At which pressure does the volume per atom of AlGa2P3 (I-4m2) reach 19.140 Å³, within 0.090 Å³? This is answered with PET-OMat-S calculations in UPET 0.3.1. Calculations can be carried out only at the following settings: 0, 2, 4 and 8 GPa.

The search starts at 0 GPa, which gives 20.872 Å³. So far the result is too high, and pressure lowers the volume per atom. This points to 4 GPa as the next setting, which yields 19.917 Å³. A straight line through the last two runs reaches the target at about 7.3 GPa. The nearest available setting is 8 GPa, which gives 19.152 Å³. This meets the target of 19.140 Å³ within the tolerance, and no further runs are needed after three runs.

All runs described above are listed below in the order in which they were made.

```
pressure (GPa)  volume per atom (Å³)
0                             20.872
4                             19.917
8                             19.152
```